GaN (zinc blende): volume per atom against strain along [111] under uniaxial stress

Which strain along [111] under uniaxial stress brings the volume per atom of GaN (zinc blende) to 11.41 Å³? We accept results within 0.01 Å³. Each run is done with VASP 6.6.1 at the PBEsol level. Runs are only possible at 0, +0.5, +1 and +1.5 %.

Run 1 is at 0 % and gives 11.36 Å³. So far the result is too low. From physics, stretching a crystal usually gives it more volume. The next setting is chosen on the side this points to. +0.5 % gives 11.40 Å³. That is within the tolerance of the target. The search ends here.